### Ni3Sn4 (C2/m): setting the maximum zone-centre phonon frequency without LO shift by adjusting the pressure

You wanted to know what pressure brings the maximum zone-centre phonon frequency without LO shift of Ni3Sn4 (C2/m) to 282.9 cm⁻¹, give or take 4.0 cm⁻¹. I ran PET-OMat-S calculations in UPET 0.3.1 to find out. We can run at 0, 5, 10, 15 and 20 GPa, but not at anything in between or beyond those.

At 15 GPa, the starting point, the result was 296.6 cm⁻¹.

Too high, then, though from one point there's no telling which way to go. I therefore did a second run at 10 GPa, which came out at 283.1 cm⁻¹.

That falls within the tolerance, so no further runs were needed.